# Screening crystals that contain nitrogen by bulk modulus

This section describes a search over 10 crystals that contain nitrogen. The target is a bulk modulus of 61 GPa, with a tolerance of 8 GPa, and each bulk modulus is computed with MACE-MPA-0 in MACE, one candidate at a time.

The table below gives the volume per atom for each candidate, taken from earlier calculations.

| candidate | volume per atom (Å³) |
|---|---|
| Sc8AlInN10 (P4/m) | 11.30 |
| AlGa2N3 (P-3m1) | 9.27 |
| ScAl3N4 (Pm-3m) | 9.45 |
| WMo3N4 (Fmm2) | 9.93 |
| Al3P2N (Pm) | 16.65 |
| Li2PbAsN (P4/mmm) | 16.30 |
| ZrHfTaN3 (P-3m1) | 11.57 |
| HfTi5N6 (P-31m) | 10.25 |
| Y2In3N5 (R-3m) | 13.77 |
| Zr7C3N4 (C2/m) | 12.54 |

In crystals that contain nitrogen, as earlier results show, the bulk modulus mostly decreases as the volume per atom becomes larger. This served as our guide in the search.

We start with Y2In3N5, which gives 141 GPa. To bring the value down, we take Li2PbAsN, which has a larger volume per atom (16.30 Å³). This gives 59 GPa. This crystal is the one the search was after. Finding it took two runs in total.